The aim is to find the pressure at which the elastic constant C12 of BP (wurtzite) reaches 108.70 GPa, within 2.00 GPa, using PBEsol calculations in VASP 6.6.1. The available settings are 0, 4, 8 and 16 GPa, and runs at settings in between are not possible.

A first run at 0 GPa comes out at 62.96 GPa. Too low at the extreme setting means the remaining settings are all on one side. The next run uses 8 GPa and returns 86.24 GPa. The linear estimate through the last two points is about 15.7 GPa. At 16 GPa, the nearest setting available, the result is 109.19 GPa. Here the result falls within the tolerance around the target 108.70 GPa, and the search ends.